Crystals of space group R32: search for a given band gap

To find which of 14 crystals of space group R32 reaches a band gap of 6.474 eV within 0.300 eV, we ran GLLB-SC calculations in GPAW, one candidate at a time. We did not relax the structures again. They had been relaxed earlier with PBE. The mean atomic mass was already known for every candidate and is listed below.

```
candidate   mean atomic mass (u)
GaInO3                        47
SrSc2SnO6                     39
RbBe2BO3F2                    22
CsBe2BO3F2                    28
NaNO3                         17
KBe2BO3F2                     17
CO2                           15
ScGaO3                        33
GeO2                          35
PbTiO3                        61
AlGaO3                        29
SiO2                          20
SnO2                          50
ZrAl2PbO6                     45
```

Among crystals of space group R32, a higher mean atomic mass had mostly gone with a smaller band gap in earlier results, and we chose candidates accordingly.

1. We started with RbBe2BO3F2, which gave 10.775 eV.
2. This was too high, so a crystal with a higher mean atomic mass came next: SrSc2SnO6, whose mean atomic mass is 39 u. It gave 3.242 eV.
3. From a linear estimate through the last two results, the target lay near a mean atomic mass of 32 u. Of the candidates left, ScGaO3 came closest with 33 u. It gave 6.272 eV.

So this was the crystal in question, found after three runs.